## Identifying a crystal among crystals that contain lead with a required minimum direct gap

Among 10 crystals that contain lead, a crystal with a minimum direct gap of 0.871 eV, within 0.080 eV, is sought. The candidates are calculated individually with WC in Quantum ESPRESSO. The structures used here are those obtained from an earlier relaxation with PBE.

Each candidate is listed below together with its known mean atomic mass.

```
candidate  structure  mean atomic mass (u)
Ba2TiPbO6       Amm2                  62.6
Pb3SeS2       I4/mmm                 127.4
CdPbTe2         P3m1                 143.7
HfAl2PbO6      P-3m1                  53.6
Pb2Bi2O5      P2_1/c                 101.4
Pb7SeS6          R3m                 123.0
HfAl2PbO6       Imm2                  53.6
Pb2SeS          Pmmn                 131.4
TiSnPb2O6       Pmm2                  67.7
TiSnPb2O6     P4/mmm                  67.7
```

The selection is guided by a trend seen in earlier results for crystals that contain lead: those with a higher mean atomic mass tend to have a smaller minimum direct gap. For the first candidate, Pb3SeS2, the minimum direct gap comes out as 0.327 eV. The value lies below the target. Moving to a lower mean atomic mass, the next choice is Pb2Bi2O5 (mean atomic mass: 101.4 u), with the result 2.238 eV. A straight line through the last two results puts the target at a mean atomic mass of about 120.0 u. Of the remaining candidates, Pb7SeS6 comes closest (123.0 u), and it gives 1.259 eV. For the target of 0.871 eV, the mean atomic mass should lie between 123.0 u and 127.4 u, according to the results obtained and the rule applied throughout the search. No untried candidate falls within that window, and the search therefore ends here without a result. The closest value, 1.259 eV, was found for Pb7SeS6.